# Setting the volume per atom of GaInSb2 (P-4m2): a search over biaxial strain in the (001) plane

The question is which biaxial strain in the (001) plane brings the volume per atom of GaInSb2 (P-4m2) to 30.99 Å³, within 0.03 Å³. Calculations with LDA in VASP answer it. The available settings are limited to -1, -0.5, 0, +0.5 and +1 %.

Starting at 0 %, the calculation gives 30.70 Å³. Stretching a crystal usually gives it more volume. With the value too low, the next run uses +0.5 % and gives 30.85 Å³. By a linear estimate the target lies at about +0.97 %. The next run is at the nearest available setting, +1 %: 30.99 Å³. The result lies within tolerance. Total: three runs.